This search looks among 13 films with (001) faces for one whose electron affinity equals 3.0 eV, within 0.1 eV. Candidates are calculated one after the other with WC in SIESTA. The crystal structures used here were relaxed beforehand with PBEsol.

Before the search begins, the band gap of each candidate is taken from earlier calculations and listed in the table that follows.

| candidate | crystal structure | film | band gap (eV) |
|---|---|---|---|
| Zr3Se2O4(001) | – | 8 Å, Se at the surface | 0.77 |
| CdSe2O5(001) | C2/c | 13.1 Å | 3.01 |
| CaTe(001) | rock salt | 9.4 Å | 1.89 |
| ZrO2(001) | – | 8 Å, O at the surface | 3.81 |
| Na2SO4(001) | Fddd | 9.3 Å | 5.02 |
| LiNbO3(001) | C2/c | 4.9 Å | 2.86 |
| SiGe2F(001) | – | 10 Å, H-capped, F at the surface | 0.64 |
| ZnSiO3(001) | C2/m | 5.5 Å | 2.69 |
| PbS(001) | rock salt | 14.8 Å | 0.70 |
| SiGeN2O(001) | P2_1 | 14.4 Å | 2.80 |
| ZrHfO4(001) | P2_1 | 5.2 Å | 3.39 |
| HfTiO4(001) | P2/c | 5.1 Å | 2.87 |
| SiGe2Cl(001) | – | 10 Å, H-capped, Cl at the surface | 0.72 |

The choice of candidates is guided by earlier results for films with (001) faces: there, a larger band gap mostly comes with a smaller electron affinity.

The first calculation is for PbS(001). Its electron affinity comes out as 3.5 eV. To bring the value down, the next candidate should have a larger band gap. The choice is Zr3Se2O4(001), at 0.77 eV, which gives 5.1 eV. The result for Zr3Se2O4(001) moved away from the target, against the rule of thumb, so the band gap is not all that decides the outcome. The search continues. Since the value is too high, a candidate with a larger band gap is chosen next. This is LiNbO3(001), whose band gap is 2.86 eV, and its result is 3.3 eV. By a straight line through the two latest results, the target lies near a band gap of 3.21 eV. So next is ZrHfO4(001), at 3.39 eV: 1.0 eV. From the last two points, a straight line predicts a band gap of roughly 2.93 eV. The nearest remaining crystal is HfTiO4(001), with 2.87 eV. It yields 3.0 eV. That meets the target of 3.0 eV within the tolerance, and the search stops after five runs.